At which biaxial strain in the (001) plane does the in-plane stress of Ga2InSbAs2 (Imm2) come to 1.52 GPa, within 0.20 GPa? We answer this with PBEsol calculations in VASP 6.6.1. Only the following settings can be computed: -2, -1, +1 and +2 %.

The search begins at +1 %. This gives 0.84 GPa.

The value so far is too low. We know that more stretching needs more tensile stress. The next setting is therefore +2 %. It gives 1.62 GPa.

This is close enough. The search is complete after two runs.